My goal was a density of 4.370 g/cm³ for Ge3N4 (Fd-3m), within 0.100 g/cm³, by adjusting the share of Ge replaced by Si. I did the calculations in CP2K at the PBEsol level. Any run I do has to be at one of 0, 33.3, 66.7, 83.3 and 100 %, as no other settings are possible.

My first run, at 0 %, gave 6.295 g/cm³. The value from my first run was too high, and that run had used the last setting available in that direction. That left one side only, so I tried 66.7 % and got 4.859 g/cm³.

A straight line through the last two runs reaches the target at about 89 %. The nearest setting I could use was 83.3 %, and it gave 4.427 g/cm³. That falls within the tolerance, so I did not need further runs. It took three runs in all.